Among 10 crystals that contain oxygen, a crystal with a band gap of 3.38 eV, within 0.20 eV, is sought. Candidates are calculated one after another with DD-RSH-CAM, using VASP. Structural relaxation had been performed separately, with HSE06, before the values reported here were computed.

The mean atomic mass is already known for each candidate and is listed in the following table.

| candidate | mean atomic mass (u) |
|---|---|
| BaPb3O4 (I4mm) | 102.87 |
| SnO2 (I-42d) | 50.24 |
| Li3NbO4 (I-43m) | 22.22 |
| HfO2 (Pca2_1) | 70.16 |
| KNbO3 (P4mm) | 36.00 |
| Zn2SeO (P-4m2) | 56.43 |
| Ba2ZrSnO6 (Fm-3m) | 58.06 |
| GeO2 (P4_12_12) | 34.88 |
| Li3TaO4 (I-43m) | 33.22 |
| NbAlPb2O6 (Fm-3m) | 63.03 |

In earlier results for crystals that contain oxygen, the mean atomic masses and band gaps mostly move in opposite directions: a higher mean atomic mass goes with a smaller band gap. The search draws on this. For HfO2, the first candidate, the result is 7.07 eV. This is above the target, so a crystal with a higher mean atomic mass is taken next. The choice is BaPb3O4, whose mean atomic mass is 102.87 u, and it gives 3.33 eV. The result matches the target of 3.38 eV within the tolerance, so this crystal is the one sought, found after two runs.